Goal: one of 11 crystals that contain scandium with a density of 4.86 g/cm³, within 0.30 g/cm³. Candidates are calculated singly with AM05 in SIESTA 5.4.2.

I start from the known mean atomic mass of the candidates, listed here.

```
candidate          mean atomic mass (u)
Sc2GeTe3Se (Imm2)                 89.19
ScPO4 (I4_1/amd)                  23.32
Sc2AlGaN4 (P-1)                   30.33
ScN (P6_3/mmc)                    29.48
ScBO3 (R-3c)                      20.75
Sc2AlGa3N6 (Cm)                   34.18
ScInCdO4 (R3m)                    48.03
ScTlSe2 (R-3m)                   101.82
ScPt (CsCl type)                 120.02
Sc3Ga2InN6 (Cm)                   39.43
Sc3AuPt2 (P-3m1)                 120.33
```

Among crystals that contain scandium, a higher mean atomic mass has mostly gone with a higher density in earlier results, and this guides my choice.

1. First I calculate Sc2GeTe3Se and get 5.52 g/cm³.
2. Too high, so I move to a lower mean atomic mass and pick ScInCdO4 (48.03 u). The result is 5.75 g/cm³.
3. The rule of thumb fails for ScInCdO4: its result is further from the target. So the mean atomic mass does not settle it, and I keep searching. Since the result exceeds the target, the next candidate should have a lower mean atomic mass. This is Sc2AlGa3N6 (34.18 u), which gives 4.63 g/cm³.

The search ends with Sc2AlGa3N6, which gives 4.63 g/cm³. I needed three runs.